We seek, among 12 single layers, a crystal with an in-plane Young's modulus of 113.8 N/m to within 3.0 N/m. Each candidate is calculated in turn with PET-MAD-S 1.6, using UPET 0.3.1.

The mean nearest-neighbour distance of each candidate is already known from earlier calculations and is listed in the following table.

\begin{tabular}{lr}
\hline
candidate & mean nearest-neighbour distance (Å) \\
\hline
ZnSnS2 & 2.42 \\
HfSe2 & 2.67 \\
GaInTe2 & 2.65 \\
CaCl2 & 2.75 \\
Zr2SeS3 & 2.59 \\
MgO & 1.99 \\
NiO & 1.88 \\
Al5GaSe6 & 2.45 \\
AlGa5Se6 & 2.45 \\
Al2SeS & 2.39 \\
ZrSeS & 2.61 \\
CdF2 & 2.25 \\
\hline
\end{tabular}

Earlier results for single layers show that those with a larger mean nearest-neighbour distance mostly have a lower in-plane Young's modulus. This guides the choice among the candidates.

For the first candidate, AlGa5Se6, the in-plane Young's modulus is found to be 73.4 N/m.

This is too low, so a crystal with a smaller mean nearest-neighbour distance comes next: CdF2, whose mean nearest-neighbour distance is 2.25 Å. It gives 38.1 N/m.

The result for CdF2 has moved away from the target, against the rule of thumb, so the mean nearest-neighbour distance cannot be all that counts. The search nevertheless goes on. Being too low, this points towards a smaller mean nearest-neighbour distance. The candidate NiO, with a mean nearest-neighbour distance of 1.88 Å, gives 129.0 N/m.

A linear estimate through the last two points gives a mean nearest-neighbour distance of about 1.94 Å for the target. The remaining candidate closest to this is MgO, with 1.99 Å, and the calculation gives 115.5 N/m.

With this value inside the tolerance, the crystal in question has been found.